Search over strain along [11-20] under uniaxial stress for a target mean nearest-neighbour distance of GaAlSb2 (R3m)

At which strain along [11-20] under uniaxial stress does the mean nearest-neighbour distance of GaAlSb2 (R3m) reach 2.681 Å, within 0.002 Å? Calculations with PET-OMat-S in UPET 0.3.1 are used to find it. The available settings are -4.5, -3, -1.5 and 0 %, and runs at any other setting are not possible.

Run 1, at 0 %: 2.693 Å.

The result so far is too high, and stretching a crystal usually moves its atoms apart. This points to −1.5 %. Result: 2.681 Å. This matches the target within tolerance. Two runs in total.